# Searching crystals with the antifluorite structure for a chosen elastic constant C12

The search is for one of 10 crystals with the antifluorite structure with an elastic constant C12 of 78.8 GPa, give or take 4.0 GPa. Each candidate is calculated in turn with LDA in GPAW. The table below collects the volume per atom of each candidate, taken from earlier calculations.

```
candidate  volume per atom (Å³)
K2O                      19.689
Li2Se                    16.918
Al2Pt                    16.756
Al2Co                    14.324
Ga2Pd                    16.590
Ag2Se                    19.999
Mg2Ge                    20.732
K2Se                     34.237
Be2Ge                    12.398
Co2P                     10.852
```

For crystals with the antifluorite structure, earlier results show that volume per atom and elastic constant C12 tend to move in opposite directions: a larger volume per atom mostly means a lower elastic constant C12. We use this to pick the next candidate.

1. Our first calculation, for K2Se, gives 13.8 GPa.
2. That falls short of the target, which points to a smaller volume per atom. The choice is Mg2Ge, with a volume per atom of 20.732 Å³, and it comes out at 25.6 GPa.
3. The result is below the target, so we turn to a crystal with a smaller volume per atom, namely Be2Ge (12.398 Å³), which gives 79.7 GPa.

That settles it: this crystal is the one we were after.